### Targeting a given maximum zone-centre phonon frequency without LO shift within crystals that contain potassium

The search covers 9 crystals that contain potassium, with the aim of finding a maximum zone-centre phonon frequency without LO shift of 816.2 cm⁻¹ (tolerance 10.0 cm⁻¹). Candidates were calculated one after another with PBEsol in VASP.

Earlier calculations give the following values of the bulk modulus for the candidates.

```
candidate,structure,bulk modulus (GPa)
K2TaSbO6,P4/mmm,183.1
KSr2AsCl2,P-6m2,26.6
KF,rock salt,33.9
K2MgF4,I4/mmm,51.0
KICl2,R-3m,11.3
K2MgO2,Immm,43.5
K4SeS,R-3m,18.7
K2LaScTe4,C2/m,29.4
K5ICl4,R-3m,17.0
```

The choice of candidates relied on earlier results for crystals that contain potassium, in which the maximum zone-centre phonon frequency without LO shift is mostly higher where the bulk modulus is higher. The calculation for K2MgO2, taken first, yields 498.9 cm⁻¹. Too low. Moving to a higher bulk modulus, the next candidate is K2TaSbO6 (183.1 GPa), which yields 816.3 cm⁻¹. With this result within the tolerance, the search is complete. It required two runs.